# Selecting from crystals that contain calcium by Debye temperature

Using SevenNet-l3i5 in SevenNet, we calculate the Debye temperature of 11 crystals that contain calcium one at a time until one reaches 123 K, within 10 K. Earlier calculations provide the mean nearest-neighbour distance for each of the candidates, which we collect in the table below.

| candidate | structure | mean nearest-neighbour distance (Å) |
|---|---|---|
| Ca2AuO3 | C2/m | 2.18 |
| Na3CaYSe4 | P-43m | 2.82 |
| CaMnTe2 | C2/m | 3.03 |
| Ca2TiTeO6 | C2/m | 2.08 |
| Sr2CaTa3O9 | P4/mmm | 2.19 |
| CaSn3 | Cu3Au type | 3.38 |
| CaCdSi2O6 | C2/c | 1.76 |
| SrCaH4 | Pmn2_1 | 2.35 |
| CaLiAlAu | F-43m | 2.91 |
| CaTi2PbO6 | Pmm2 | 1.97 |
| Ca2ZrTiO6 | C2/m | 2.07 |

Earlier results for crystals that contain calcium show that those with a larger mean nearest-neighbour distance mostly have a lower Debye temperature, and we use this to guide the choice of the next candidate. Na3CaYSe4 is calculated first, and its Debye temperature is 205 K. That is too high, so the next candidate should have a larger mean nearest-neighbour distance: CaLiAlAu, with 2.91 Å, which gives 187 K. The value is too high. A larger mean nearest-neighbour distance should help, so we take CaMnTe2, whose mean nearest-neighbour distance is 3.03 Å, and obtain 203 K. The result for CaMnTe2 does not follow the expected trend and lies further from the target. So the mean nearest-neighbour distance is not all that counts, and the search goes on. Since the result is above the target, we turn to a crystal with a larger mean nearest-neighbour distance, namely CaSn3 (3.38 Å). It gives 128 K. The search is thus finished after four runs, since this crystal is the one we set out to find.